Searching crystals of space group Ima2 for a chosen mean nearest-neighbour distance

This search goes through 11 crystals of space group Ima2 to find one with a mean nearest-neighbour distance of 2.389 Å, within 0.040 Å. The mean nearest-neighbour distance is calculated with r2SCAN in VASP 6.6.1, one candidate at a time. We already know the mean atomic mass of all candidates. It is listed below.

<table>
<tr><th>candidate</th><th>mean atomic mass (u)</th></tr>
<tr><td>ZnSiN2</td><td>30.4</td></tr>
<tr><td>NbAg3Te3Se</td><td>109.8</td></tr>
<tr><td>GeSnSeS3</td><td>61.1</td></tr>
<tr><td>Mg2SeS</td><td>39.9</td></tr>
<tr><td>SiGeO4</td><td>27.5</td></tr>
<tr><td>TaNbSi</td><td>100.6</td></tr>
<tr><td>GaAgTe2</td><td>108.2</td></tr>
<tr><td>ZnGeN2</td><td>41.5</td></tr>
<tr><td>HfTaSi</td><td>129.2</td></tr>
<tr><td>CdSnTeSe</td><td>109.4</td></tr>
<tr><td>ZnSnN2</td><td>53.0</td></tr>
</table>

What do earlier results for crystals of space group Ima2 tell us? Mostly, a higher mean atomic mass goes together with a larger mean nearest-neighbour distance, and we will let this guide the choice. Starting with TaNbSi, the calculation yields 2.603 Å. Because the result is too high, we choose GeSnSeS3, whose mean atomic mass of 61.1 u is lower. Its result is 2.477 Å. From the last two results, a linear estimate points to a mean atomic mass of roughly 33.5 u. We try ZnSiN2, whose mean atomic mass of 30.4 u is nearest, and obtain 1.774 Å. Next, we draw a straight line through the last two results. It meets the target near a mean atomic mass of 57.3 u, so we take ZnSnN2, the closest remaining candidate at 53.0 u, and get 1.971 Å. After four runs, it is time to take stock. The rule behind the search, together with the results we have, places the wanted mean atomic mass between 53.0 u and 61.1 u. No candidate that is still untried lies in that range. Of everything computed, GeSnSeS3 came nearest, at 2.477 Å.